# Finding the strain along [001] under uniaxial stress that gives Al3Ga2InP6 (Cm) a chosen transverse strain

Which strain along [001] under uniaxial stress gives Al3Ga2InP6 (Cm) a transverse strain of 0.559 %, within 0.060 %? We find out by calculation with GFN1-xTB in tblite. Runs are available only at -1.6, -0.8, +0.8 and +1.6 %.

We begin at −0.8 %. The result is 0.282 %. At this point the value is too low. A known fact helps here: a crystal that is stretched in one direction usually shrinks across it. It points the search toward −1.6 %. The value for −1.6 % is 0.566 %. This meets the target within the tolerance. The search took two runs. Exactly 0.559 % would correspond to about −1.580 %, interpolated between the runs.